At which biaxial strain in the (001) plane does the in-plane stress of HfTi2NbSi4 (Pmmm) reach -3.949 GPa, within 0.400 GPa? We answer this with PBE calculations in the unnamed code. Keep in mind that runs can be done at -2.4, -1.2, +1.2 and +2.4 % and nowhere in between.

We start at +2.4 % and get 3.398 GPa. Because more stretching needs more tensile stress, a value that is too high points to +1.2 %. That run gives 1.812 GPa.

Draw a straight line through the last two results: it hits the target near -3.2 %. The nearest setting we can use is -2.4 %, and it gives -3.795 GPa. This is within the tolerance, so the search stops here.